Goal: the biaxial strain in the (11-20) plane where MgZnCdO3 (P3m1)'s strain normal to the plane comes to -1.5 %, within 0.2 %. Calculations are done with r2SCAN in VASP. We can run the calculation at -2, -1, +1 and +2 % only.

The first run is at +1 %. It gives -0.8 %. So far the value is too high. Since a crystal that is stretched in a plane usually gets thinner across it, we move to +2 %. The result is -1.6 %. The result is close enough to -1.5 %. The search ends after two runs. Exactly -1.5 % would follow at about +1.88 %, by interpolation between the runs.